The target is a density of 5.056 g/cm³ for Ga5InN6 (R3), within 0.100 g/cm³. To find the share of Ga replaced by Al that gives it, runs with PET-MAD-S 1.6+D3(BJ) in UPET were made. Calculations can only be run at 0, 40, 60, 80 and 100 %.

With the first setting, 100 %, the value is 4.170 g/cm³. Because the opening run already used the outermost setting and came out too low, the search could move in one direction only. The next run used 60 %, with the result 5.088 g/cm³. The target is reached at 60 %, with 5.088 g/cm³. An interpolation between the runs places exactly 5.056 g/cm³ at about 61.4 %.